# Finding the strain along [001] under uniaxial stress that gives SiO2 (P4_12_12) a chosen density

At which strain along [001] under uniaxial stress does the density of SiO2 (P4_12_12) come to 2.13 g/cm³, within 0.01 g/cm³? This is answered with AM05 in VASP. The available runs are limited to 0, +1, +2 and +3 %.

Starting at 0 %, the value is 2.15 g/cm³. The result so far is too high. Since stretching a crystal usually lowers its density, the next setting is +1 %. It gives 2.13 g/cm³. That is within the tolerance, so no further run is needed.